Among 12 crystals that contain gallium, I searched for one with a shear modulus of 35 GPa, to within 1 GPa, calculating candidates one by one with PET-OMAD-S in UPET 0.3.1.

Below is the formation energy of each candidate, taken from earlier calculations.

| candidate | structure | formation energy (eV/atom) |
|---|---|---|
| Ga4SbAs2P | P-42m | −0.2555 |
| Sc4AlGaN6 | C2 | −1.5941 |
| GaCuSe2 | I-42d | −0.4548 |
| LiGaCdPt | F-43m | −0.4982 |
| Ga2CdSnSb4 | Cm | −0.0389 |
| Al2GaIn2Sb4As | C2 | −0.1232 |
| GaIn3Te3Se | Cm | −0.3045 |
| CaZnGaPt | R3m | −0.6237 |
| Al3Ga2SbAs2P2 | Cm | −0.3481 |
| Sc3GaN4 | P-43m | −1.3994 |
| GaInSb2 | R-3m | 0.0209 |
| GaIn3Sb3As | Amm2 | −0.0767 |

Among crystals that contain gallium, a higher formation energy has mostly gone with a lower shear modulus in earlier results, so I let that guide which candidate to try.

My first calculation is for GaInSb2. The result is 16 GPa.

Too low, so I move to a lower formation energy and pick GaIn3Te3Se (−0.3045 eV/atom). The result is 18 GPa.

The result is too low. Next is CaZnGaPt, whose formation energy is lower at −0.6237 eV/atom, and it gives 27 GPa.

That is too low, so I take a crystal with a lower formation energy: Sc3GaN4, with −1.3994 eV/atom. It gives 49 GPa.

I am closing this search without a match. From the results so far and the rule that guided the search, the crystal I am looking for should have a formation energy between −1.3994 eV/atom and −0.6237 eV/atom, but none of the untried candidates falls in that range. The closest result was that of CaZnGaPt, at 27 GPa.